Among 11 crystals that contain magnesium, which has a minimum direct gap of 3.600 eV, within 0.200 eV? To find out, we calculated the minimum direct gap of one candidate at a time with LDA in VASP.

The following table lists the volume per atom of each candidate, taken from earlier calculations.

```
candidate,structure,volume per atom (Å³)
MgHgSe2,P-4m2,26.716
MgSiO3,Pnma,7.997
MgHgTe2,R3m,33.023
MgCdSeS,R3m,24.617
MgZnTe2,P-4m2,29.747
Mg6ZnS7,I-4m2,21.448
MgO,Pm-3n,14.092
Mg6SeS5,P3m1,22.489
MgHfBi2O6,R3,12.878
Mg2Zn3SeS4,I-4m2,20.495
Mg7ZnO8,Cmmm,9.063
```

For crystals that contain magnesium, earlier results indicate that the minimum direct gap is mostly smaller where the volume per atom is larger. The choice of candidates follows this trend. Starting with MgHgSe2, we obtain a minimum direct gap of 0.548 eV. Since the result is too low, we moved to a smaller volume per atom and calculated MgHfBi2O6 (12.878 Å³), obtaining 3.121 eV. A straight line through the last two results puts the target at a volume per atom of about 10.302 Å³. Of the candidates left, Mg7ZnO8 comes nearest (9.063 Å³), and it gives 4.309 eV. After three runs, the search was stopped without a match. Read together with the selection rule, the computed values point to a volume per atom between 9.063 Å³ and 12.878 Å³, but none of the remaining candidates lies in that range. Of all results, that of MgHfBi2O6 came closest, at 3.121 eV.